The following runs, performed with MACE-MPA-0+D3(BJ) in MACE, seek the biaxial strain in the (001) plane that brings the mean nearest-neighbour distance of LaScTa2O8 (Cm) to 1.996 Å, with a tolerance of 0.001 Å. Calculations are available only at the following settings: -1.5, -0.75, 0, +0.75 and +1.5 %.

Starting at 0 %, the value obtained is 1.991 Å. So far the result is too low. It is known that stretching a crystal usually moves its atoms apart. The search therefore moves to +1.5 %, which yields 2.001 Å.

A straight line through the last two runs reaches the target at about +0.75 %. The nearest available setting is +0.75 %, which gives 1.996 Å. The deviation from the target is within the tolerance, and the search stops here.

Each of the preceding runs appears below, listed in the order of calculation.

```
strain (%),mean nearest-neighbour distance (Å)
0,1.991
1.5,2.001
0.75,1.996
```